Biaxial strain in the (001) plane as a control parameter for the mean nearest-neighbour distance of AlP (zinc blende)

Aim of this experiment: find the biaxial strain in the (001) plane that brings the mean nearest-neighbour distance of AlP (zinc blende) to 2.379 Å (tolerance 0.001 Å). Method: r2SCAN, as implemented in VASP. Keep in mind that calculations are possible at -1.2, 0, +1.2 and +2.4 % and at no other settings.

We begin with 0 %, which yields 2.370 Å. Known from physics: stretching a crystal usually moves its atoms apart. With the current value too low, the search moves to +2.4 % and obtains 2.389 Å. A straight line through the last two runs reaches the target at about +1.1 %. The nearest available setting is +1.2 %, which gives 2.379 Å. This lies within the tolerance around the target of 2.379 Å, so the search ends after three runs.